### Locating a desired value of minimum direct gap among films with (100) faces that contain carbon

To find which of 8 films with (100) faces that contain carbon reaches a minimum direct gap of 0.663 eV to within 0.100 eV, candidates were calculated in turn using PBEsol as implemented in Quantum ESPRESSO 7.5. The table below lists the candidates together with their mean nearest-neighbour distance, taken from earlier calculations.

| candidate | crystal structure | film | mean nearest-neighbour distance (Å) |
|---|---|---|---|
| Sr2CN2Cl2(100) | C2/m | 4.8 Å | 2.0038 |
| Hf4P4C(100) | I4/mmm | 4.5 Å | 2.3521 |
| LaBC(100) | I4mm | 8.0 Å | 1.8351 |
| CO2(100) | P4_12_12 | 8.1 Å | 1.3073 |
| KLaC2O6(100) | Pmn2_1 | 5.1 Å | 1.5140 |
| Si4Ge2SnC3(100) | I-4m2 | 3.5 Å | 1.9469 |
| Li2CN2(100) | I4/mmm | 3.7 Å | 1.5287 |
| BaCO3(100) | C2/m | 10.1 Å | 1.5584 |

Among films with (100) faces that contain carbon, a larger mean nearest-neighbour distance has in earlier results mostly gone with a smaller minimum direct gap, which served as a guide in choosing the next candidate. The initial candidate, BaCO3(100), has a calculated minimum direct gap of 3.890 eV. This is too high, so a crystal with a larger mean nearest-neighbour distance is taken next: Sr2CN2Cl2(100), with a mean nearest-neighbour distance of 2.0038 Å. It gives 3.808 eV. The value being too high, the search turns to Hf4P4C(100), which has a larger mean nearest-neighbour distance (2.3521 Å). Its calculated value is 0.636 eV. This crystal is therefore the one that was sought, and the search ended there.